Goal: the biaxial strain in its plane where Ga4Se3S (single layer)'s ionisation energy comes to 6.59 eV, within 0.01 eV. Calculations are done with HSEsol in VASP 6.6.1. Relaxation of the structures was done earlier, with PBEsol. We can run the calculation at -1, -0.5, 0 and +0.5 % only.

At 0 %, the first run gives 6.54 eV. The value is below the target. The direction is not yet known. A second run at +0.5 % gives 6.51 eV.

From the last two runs, a straight line puts the target at about -0.83 %. The nearest setting is -1 %. There we get 6.60 eV. The value lies within the tolerance, so we stop.